**Search among crystals of space group P-1 that contain phosphorus for a given formation energy**

Target: formation energy of -0.57 eV/atom, within 0.07 eV/atom, among 8 crystals of space group P-1 that contain phosphorus. Method PBEsol, program unnamed, one candidate per run. The table below lists the volume per atom for each candidate, as obtained in earlier calculations.

| candidate | volume per atom (Å³) |
|---|---|
| RuP3 | 15.0 |
| NiP2O6 | 12.4 |
| Na4Ag5P3 | 31.7 |
| Zn2PHO5 | 10.8 |
| Al3GaAs2P2 | 22.1 |
| Ga3PN2 | 14.2 |
| RuP4 | 15.3 |
| AlGa3As2P2 | 21.7 |

In earlier results for crystals of space group P-1 that contain phosphorus, the formation energy is mostly higher where the volume per atom is larger. This was taken as a guide for the search among crystals of space group P-1 that contain phosphorus.

1. AlGa3As2P2 is calculated first: -0.22 eV/atom.
2. The value exceeds the target. A smaller volume per atom is chosen, that of RuP4 (15.3 Å³), giving -0.53 eV/atom.

This matches the target within the tolerance, and the search ends with this crystal.